**The in-plane stress of Ga2Cu9Au (P3m1) as a function of biaxial strain in the (0001) plane**

The task is to find the biaxial strain in the (0001) plane at which Ga2Cu9Au (P3m1) has an in-plane stress of 2.445 GPa, to within 0.300 GPa. The calculations use PBE in GPAW 26.7.0. The calculations can be set up for the following settings and no others: -1.6, -0.8, +0.8 and +1.6 %.

The search begins at -1.6 %, with a result of -3.194 GPa. It is known that more stretching needs more tensile stress. The value so far is too low, so the next run uses -0.8 %, with a result of -1.446 GPa.

From the last two runs, a linear estimate gives roughly +0.98 %. The nearest setting is +0.8 %, with a result of 1.434 GPa. A straight line through the last two points hits the target at about +1.36 %. At +1.6 %, the closest available, we obtain 2.533 GPa. This meets the target of 2.445 GPa within the tolerance, and the search stops.